**The minimum direct gap of crystals that contain oxygen and the selection of a candidate**

The question was which of 11 crystals that contain oxygen had a minimum direct gap of 7.04 eV, within 0.20 eV. The minimum direct gap was calculated with MGGAC in VASP, one candidate at a time. The crystal structures had been relaxed beforehand with PBEsol. The mean atomic mass of each candidate was already known and is listed in the following table.

\begin{tabular}{lrr}
\hline
candidate & structure & mean atomic mass (u) \\
\hline
SiO2 & I-42d & 20 \\
CaTiO3 & Amm2 & 27 \\
PbTiO3 & Amm2 & 61 \\
ZrWMoO8 & Cm & 45 \\
SiO2 & fluorite & 20 \\
ZrHfMo4O16 & C2/m & 41 \\
SrTiO3 & Amm2 & 37 \\
BaTiO3 & Amm2 & 47 \\
LaCu2BiSe2O2 & P4mm & 83 \\
SiO2 & P3\_221 & 20 \\
SiO2 & P4\_12\_12 & 20 \\
\hline
\end{tabular}

In choosing among the candidates, use was made of earlier results for crystals that contain oxygen: those with a higher mean atomic mass had mostly shown a smaller minimum direct gap. A first calculation, for SrTiO3, gave a minimum direct gap of 3.05 eV. The result fell short of the target, and a candidate with a lower mean atomic mass was chosen, SiO2 (I-42d) at 20 u. This gave 7.00 eV. With this, the crystal in question had been found, and the search concluded.